We want to find the biaxial strain in the (100) plane at which SiGe (Pmma) has a density of 3.697 g/cm³, give or take 0.010 g/cm³. To do so, we run calculations with PBE in SIESTA. It helps to keep in mind that the calculations cover just -2.4, -1.2, 0, +1.2 and +2.4 %, and nothing beyond these settings.

Starting at 0 %, the calculation returns 3.739 g/cm³. With the current result too high, physics offers a clear hint: stretching a crystal usually lowers its density. Following that hint, the search moves to +1.2 %, which gives 3.670 g/cm³. The target of 3.697 g/cm³ falls in the gap between two neighbouring settings, 0 % and +1.2 %. Both results stay outside the tolerance, so no setting qualifies. The best available is +1.2 %, giving 3.670 g/cm³, while a straight-line estimate between the two points to about +0.7 %.